# Screening of crystals of space group P3m1 for a target mean nearest-neighbour distance

Among 16 crystals of space group P3m1, a crystal with a mean nearest-neighbour distance of 1.945 Å (tolerance 0.030 Å) was sought. Each candidate was calculated in turn with MACE-MPA-0 in MACE. The table below gives the known mean atomic mass for every candidate.

```
candidate     mean atomic mass (u)
Si8Ge3Sn                      46.8
EuSnN2                        74.7
HfV5CN5                       42.9
GaIn3As4                      89.2
NiCuIr                       104.8
LiCrAsCl                      42.3
Si3GeSn2                      65.7
GaAl3N4                       25.8
Pd3Pt2Ge2Sn3                 121.1
Ta3Nb4VC4                     84.5
MgHg3SO3                      88.3
CoNiMo2                       77.4
Ta3Cr3C4                      74.7
MgCu5O6                       36.5
Li4SO3                        13.5
CeScO3                        46.6
```

The choice was guided by earlier results for crystals of space group P3m1, among which a higher mean atomic mass mostly went with a larger mean nearest-neighbour distance.

1. A first calculation for Pd3Pt2Ge2Sn3 returned 2.642 Å.
2. To bring the value down, a lower mean atomic mass was needed. LiCrAsCl, at 42.3 u, was calculated and returned 2.512 Å.
3. The value was above the target. Li4SO3 followed, with a lower mean atomic mass of 13.5 u, and yielded 1.882 Å.
4. A straight-line estimate through the two latest results pointed to a mean atomic mass near 16.4 u. Among the candidates left, GaAl3N4 (25.8 u) was closest. Its result was 1.914 Å.
5. Drawing a straight line through the last two points gave a mean atomic mass of about 37.7 u. MgCu5O6, with 36.5 u, was nearest among those left and yielded 1.959 Å.

This crystal satisfied the criterion, and the search was closed.